Here the task is to find the share of Ta replaced by W that brings the longitudinal speed of sound of Ta (bcc) to 4.36 km/s, with a tolerance of 0.06 km/s. The runs are done with PET-MAD-S 1.6 in UPET. Keep in mind that the only settings I am able to compute are 0, 25, 50, 75 and 100 %.

At 0 % I obtain 3.33 km/s. Since the first run sat at the edge of the range and fell short, I can only move in one direction. I take 50 % and obtain 3.83 km/s.

That moved in the right direction, though not far enough. The next run is at 75 %, further on, and gives 4.37 km/s. That is within the tolerance, so I stop here. Interpolated between the runs, the setting for exactly 4.36 km/s comes to about 74.5 %.